Screening crystals of space group P3m1 by elastic constant C12

Using SevenNet-l3i5+D3(BJ) in SevenNet, we work through 11 crystals of space group P3m1, one at a time, in search of an elastic constant C12 of 10.25 GPa within 2.00 GPa.

Previous calculations already determine the mean nearest-neighbour distance for every candidate, which the table summarises.

| candidate | mean nearest-neighbour distance (Å) |
|---|---|
| Sn4SeS7 | 2.59 |
| AlIn2Sb3 | 2.74 |
| HfSn3Se6S2 | 2.67 |
| AlIn3As4 | 2.58 |
| CaPb2I6 | 3.20 |
| LaAgSeO | 2.46 |
| CdHgS2 | 2.55 |
| TiSnSe4 | 2.64 |
| Ca2I3Br | 3.05 |
| Al2Ga6TeSe7 | 2.48 |
| BeCd3Te2Se2 | 2.58 |

Earlier results for crystals of space group P3m1 show that those with a larger mean nearest-neighbour distance mostly have a lower elastic constant C12. This guides the choice of candidates.

We calculate Sn4SeS7 first and obtain 39.92 GPa.

This is too high, so we turn to a crystal with a larger mean nearest-neighbour distance: Ca2I3Br, with 3.05 Å, which gives 10.85 GPa.

With this value within the tolerance, the search has found its crystal after two runs.